Calculations with LDA, run in VASP, are used to find the pressure that gives CoRuSi4 (P4/mmm) a lattice parameter a of 3.62 Å within 0.01 Å. Calculations are possible at 0, 4, 8 and 16 GPa and at no other settings.

The initial run at 0 GPa gives a value of 3.72 Å. As pressure usually shortens the lattice parameters, and the present result is too high, the setting 4 GPa lies on the appropriate side. Its run gives 3.69 Å.

A straight line through the last two runs reaches the target at about 13.3 GPa. The nearest setting available is 16 GPa, which gives 3.62 Å. The result lies within the tolerance of the target value, so the search is complete after three runs.